**Choice of the share of Mo replaced by W for a wanted lattice parameter b in Mo2Se3S (single layer)**

For Mo2Se3S (single layer), a lattice parameter b of 5.6262 Å is wanted, within 0.0006 Å. The share of Mo replaced by W that gives it is found from PET-OMat-S+D3(BJ) calculations in UPET 0.3.1. Only the settings 0, 25, 50, 75 and 100 % are available for runs.

The starting point is 100 %. There, 5.6309 Å is found. Too high a value was returned by the first run. That run had been made at an extreme setting. For this reason the remaining candidates all lie on one side, and 75 % is taken next. The result is 5.6284 Å. A straight line through the last two runs reaches the target at about 53 %. The nearest available setting is 50 %. It gives 5.6264 Å. This lies within the tolerance of the target. The search is finished after three runs.